So for GaAlP2 (R3m), we're looking for the share of Ga replaced by In where the lattice parameter c comes out at 19.0853 Å, within 0.0400 Å. The runs are PBEsol, done in VASP. We can't pick any setting we like. We can run at 0, 33.3, 66.7 and 100 %, and only there.

At 100 %, the result is 19.6621 Å. That's our starting point. The first run used the extreme setting. Its value came out too high. That leaves one direction. We try 33.3 % and get 19.1130 Å. Target met. At 33.3 % the result is 19.1130 Å, after two runs in total.